The question was which of 8 crystals of space group P2/m that contain chlorine has a bulk modulus of 15.7 GPa, within 2.0 GPa. I calculated the bulk modulus one candidate at a time with MACE-MPA-0 in MACE 0.3.16. I have listed the mean nearest-neighbour distance for every candidate below, as known from earlier calculations.

| candidate | mean nearest-neighbour distance (Å) |
|---|---|
| Y4SbClO4 | 2.417 |
| Y4PClO4 | 2.372 |
| GaHgS2Cl | 2.521 |
| GaCdS2Cl | 2.495 |
| Li5PCl2 | 2.457 |
| ZnGaS2Cl | 2.404 |
| AlCdS2Cl | 2.468 |
| K6BrCl5 | 3.204 |

Among crystals of space group P2/m that contain chlorine, a larger mean nearest-neighbour distance has mostly gone with a lower bulk modulus in earlier results. That steered which candidate I picked next.

I started with Li5PCl2, which gave 27.3 GPa.

Since the result was too high, I moved to a crystal with a larger mean nearest-neighbour distance, GaHgS2Cl (2.521 Å), and got 42.3 GPa.

That moved away from the target. So for GaHgS2Cl the mean nearest-neighbour distance alone doesn't decide it. Since the result was too high, I moved to a crystal with a larger mean nearest-neighbour distance, K6BrCl5 (3.204 Å), and got 16.4 GPa.

That matches the target of 15.7 GPa, so the search among the crystals ended here after three runs.